The aim is to find the pressure at which the basal-plane product of resistivity and mean free path of WC (WC type) equals 25.18 ×10⁻¹⁶ Ω m² to within 0.08 ×10⁻¹⁶ Ω m². Calculations were performed with PBE in Quantum ESPRESSO 7.5. The computed settings are restricted to 0, 4, 8 and 12 GPa.

The first run, at 12 GPa, gives 24.20 ×10⁻¹⁶ Ω m². An end setting was used first and its value is too low. Only one side is left to search, and 4 GPa comes next, with 25.00 ×10⁻¹⁶ Ω m².

The previous change moved the value toward the target without reaching it. Continuing in the same direction, the run at 0 GPa gives 25.41 ×10⁻¹⁶ Ω m². The target of 25.18 ×10⁻¹⁶ Ω m² lies between the results for the neighbouring settings 0 GPa and 4 GPa, but neither is within the tolerance. The closest is 4 GPa, with 25.00 ×10⁻¹⁶ Ω m². Linear interpolation between the two results reaches the target at about 2.2 GPa.